## Pressure as a handle on the density of HfTa3Si4 (Pmm2)

We look for the pressure at which HfTa3Si4 (Pmm2) has a density of 10.61 g/cm³, within 0.03 g/cm³, using PBE in GPAW. Only the settings 0, 2.5, 5, 7.5 and 10 GPa are available for runs.

The first run, at 0 GPa, gives 10.45 g/cm³. The value so far is too low. Since pressure raises the density, the next run uses 2.5 GPa, which gives 10.62 g/cm³. This meets the target of 10.61 g/cm³ within the tolerance, so no further runs are needed. In total the search took two runs. Between the runs, exactly 10.61 g/cm³ is reached at about 2.35 GPa, by interpolation.